Using MACE-MPA-0 in MACE, I calculate the density of one candidate at a time, looking among 12 crystals that contain oxygen for a value of 2.495 g/cm³ within 0.200 g/cm³.

The mean atomic mass is already known for each candidate, as listed below.

```
candidate	mean atomic mass (u)
SiO2 (Fddd)	20.0
Hf2Al2O7 (C2/m)	47.5
SrHfO3 (P4/mbm)	62.8
Ti4O5 (I4/m)	30.2
K3NaBr2O (I4mm)	45.2
Zn3Cu2O5 (R3m)	40.3
TiFeBi2O6 (Amm2)	61.8
MgZn2SnO4 (Pm)	42.2
HfGa4Si2GeO14 (Cm)	36.8
MgCd2Cu3O6 (P3m1)	44.6
Zr3TiO8 (Pmm2)	37.5
Zr2Si2SO7 (Cm)	31.9
```

I rely on a trend from earlier results for crystals that contain oxygen: those whose mean atomic mass is higher mostly have a density that is higher.

1. I start with Zr3TiO8, which gives 5.399 g/cm³.
2. That is too high, so I turn to a crystal with a lower mean atomic mass: SiO2, at 20.0 u. It gives 2.373 g/cm³.

That puts it within the tolerance of the target, so this is the crystal sought, found after two runs.